We search 10 point defects in crystals that contain silicon for a substitution energy of 3.358 eV, within 0.200 eV. Candidates are calculated one by one with PBE in VASP.

We already know the changes in volume per atom from earlier calculations. They are:

| candidate | crystal structure | defect | change in volume (%) |
|---|---|---|---|
| VCo2Si6 | P-3m1 | In-doped, cell of 36 atoms | 1.906 |
| Si3C | P-4m2 | B-doped, cell of 32 atoms | 0.778 |
| Si3GeC4 | P3m1 | B-doped, cell of 32 atoms | 1.379 |
| Si7Ge | Cm | P-doped, cell of 32 atoms | −0.968 |
| ZrHfTi2Si8 | Cm | As-doped, cell of 24 atoms | 1.054 |
| HfSi2SnO8 | Cmm2 | Cl-doped, cell of 24 atoms | 7.561 |
| Si5SnC6 | Cm | Al-doped, cell of 48 atoms | −1.216 |
| NbSi3C4 | P3m1 | P-doped, cell of 32 atoms | 3.258 |
| Co3Ni2Si10 | Immm | Al-doped, cell of 30 atoms | 3.768 |
| ZrSi5N8 | I-4 | V-doped, cell of 28 atoms | 0.953 |

In point defects in crystals that contain silicon, a larger change in volume per atom tends to come with a higher substitution energy. Earlier results show this, and it steers the next pick.

P-doped Si7Ge is tried first. Its substitution energy is 0.120 eV. That is too low. So we take a crystal with a larger change in volume per atom: Al-doped Co3Ni2Si10, at 3.768 %. It gives 3.317 eV. The search succeeds with Al-doped Co3Ni2Si10, at 3.317 eV, after two runs.